The goal is to find the pressure at which the lattice parameter a for TiN (rock salt) comes to 4.2237 Å, within 0.0010 Å. I ran MEAM calculations in LAMMPS at several settings. Keep in mind that runs are only possible at 0, 1.5, 3 and 4.5 GPa, so the answer has to be one of those settings.

The first run, at 1.5 GPa, gives 4.2314 Å. The current value is too high, and pressure usually shortens the lattice parameters. That makes 4.5 GPa the sensible next step. It gave 4.2167 Å. Drawing a straight line through the last two results puts the target at roughly 3.1 GPa. The closest available setting, 3 GPa, gives 4.2240 Å. This one is inside the tolerance, which ends the search.